Finding the biaxial strain in the (10-10) plane that gives AlCuO2 (P6_3/mmc) a target volume per atom

At which biaxial strain in the (10-10) plane does the volume per atom of AlCuO2 (P6_3/mmc) reach 9.95 Å³, within 0.02 Å³? You answer this with HSEsol calculations in the unnamed code. You can run the calculation only at -0.8, 0, +0.8 and +1.6 %.

At 0 %, the first calculation yields 9.73 Å³. The current value is too low. From physics we know that stretching a crystal usually gives it more volume, so +1.6 % is the sensible next choice. It yields 9.96 Å³.

This lies within the tolerance, so the search stops. An interpolation between the runs puts exactly 9.95 Å³ at about +1.530 %.